Calculations with PBEsol in VASP 6.6.1 are used to determine the pressure at which the longitudinal speed of sound of ZrCo2Si2 (I4/mmm) equals 7.97 km/s, within 0.04 km/s. Runs can be performed at 0, 5, 10, 15 and 20 GPa, and at no other setting.

The search starts at 0 GPa, with a result of 7.30 km/s. The first run used the extreme setting at one end of the available range, and its value was already too low. Only settings on one side of it could therefore raise the value, and the next run used 5 GPa, which gave 7.54 km/s.

The linear estimate from the last two runs is about 14.0 GPa. The run is made at 15 GPa, the nearest available setting, and gives 7.95 km/s. This is within the tolerance, and the search was stopped after three runs.

For reference, the runs are tabulated below in the order in which they were made.

```
pressure (GPa)  longitudinal speed of sound (km/s)
0                                             7.30
5                                             7.54
15                                            7.95
```